Among 12 crystals of three elements, we search for one whose Young's modulus is 276.13 GPa within 9.00 GPa. The candidates are calculated one by one with PBEsol, using VASP.

The table below gives the mean nearest-neighbour distance for each candidate, taken from earlier calculations.

```
candidate                  mean nearest-neighbour distance (Å)
Sc3PbB (Pm-3m)                                          2.5072
Cs2HF (P4/mmm)                                          3.0307
Cd3TeS2 (P3m1)                                          2.5678
ZrSi5N8 (F-43m)                                         1.8604
CsScSe2 (R-3m)                                          2.9191
ZnTlF3 (cubic perovskite)                               2.2291
ScIn3N4 (Pm-3m)                                         2.3068
Ca3BiN (Pm-3m)                                          2.6257
MgHg4S5 (I-4m2)                                         2.5187
Sr3PCl3 (Pm-3m)                                         2.9793
BaSr3O4 (Pm-3m)                                         2.6187
Al3In2As5 (R3m)                                         2.4887
```

In crystals of three elements, as earlier results show, the Young's modulus mostly decreases as the mean nearest-neighbour distance becomes larger. This served as our guide in the search.

The search begins with ZrSi5N8. Its Young's modulus is 350.81 GPa. Since the value is too high, the next choice is ScIn3N4, with a larger mean nearest-neighbour distance of 2.3068 Å. Its result is 272.90 GPa. This is within the tolerance of the target value, so this crystal is the one we wanted and no further candidates need to be checked.